GeBi3SbS7 (P3m1): the biaxial strain in the (0001) plane needed for a target band gap

At which biaxial strain in the (0001) plane does the band gap of GeBi3SbS7 (P3m1) reach 0.83 eV, within 0.01 eV? r2SCAN calculations in GPAW answer this. The geometries used here were relaxed with rev-vdW-DF2 in an earlier step. Calculations are available only at -3, -2, -1 and 0 %.

The search starts at 0 %, which gives 0.72 eV. The opening run, at an extreme setting, gave too low a value. That leaves settings on a single side. Next is −1 %, with a result of 0.76 eV. A straight line through the last two runs reaches the target at about −2.7 %. The nearest available setting, −3 %, gives 0.83 eV. That result meets the target of 0.83 eV within the tolerance. The search stops after three runs.